## Pressure as a route to a target phonon-limited resistivity at 300 K in Ti2CS (P6_3/mmc)

For Ti2CS (P6_3/mmc), the aim is a phonon-limited resistivity at 300 K of 13.5 μΩ cm, within 0.1 μΩ cm, and the pressure needed for it is sought through calculations with PBEsol in the unnamed code. Runs could be performed at 0, 2.5, 5 and 10 GPa and at no other settings.

Starting at 0 GPa, the value obtained is 14.8 μΩ cm. With the first run placed at the extreme end of the range and its result too high, the search could only move in one direction. 5 GPa was therefore tried next, giving 13.4 μΩ cm.

That result is within the tolerance, and no further runs were needed. An interpolation between the runs puts exactly 13.5 μΩ cm at about 4.64 GPa.